Goal: a shear modulus of 99.35 GPa, within 2.00 GPa, among 11 crystals of space group Pmmm. Candidates are run singly with MACE-MPA-0 in MACE 0.3.16. The candidates and their mean nearest-neighbour distances, from earlier calculations:

```
candidate    mean nearest-neighbour distance (Å)
Ti4Al3Ga                                  2.8043
Fe3NiSi8                                  2.3219
HfTi2CrN4                                 2.0853
MnFeCo5Pt                                 2.4931
Hf3WO8                                    2.1871
ZrHfSn2O8                                 2.0978
Fe2CoNi3Pt2                               2.5992
HfMoB4                                    2.0007
Ta2CuAu                                   2.7481
Au3Pd3Ir4                                 2.7102
HfGeO4                                    1.9784
```

In earlier results for crystals of space group Pmmm, the mean nearest-neighbour distance and the shear modulus mostly move in opposite directions. A candidate with a larger mean nearest-neighbour distance is therefore expected to have a lower shear modulus.

Candidate one, Ti4Al3Ga, yields 71.09 GPa.

The result is below target. Next is Fe2CoNi3Pt2, with a smaller mean nearest-neighbour distance of 2.5992 Å, giving 100.23 GPa.

That meets the target within the tolerance. This crystal is the one sought, and the search ends here.